Goal: a density of 5.70 g/cm³ for Ge3Sn3N8 (P-6), within 0.07 g/cm³, set by share of Sn replaced by Si. All runs are PBEsol calculations in VASP. Permitted settings for the runs are 0, 33.3, 66.7 and 100 %. Intermediate values are not available.

The first run, at 100 %, gives 4.32 g/cm³. The opening run at the end of the available range fell short of the target. With one side excluded, 66.7 % is tried next. It gives 4.84 g/cm³.

A straight-line estimate gives about 12 %. The nearest setting, 0 %, yields 5.73 g/cm³. With this result inside the tolerance, the search ends. It took three runs.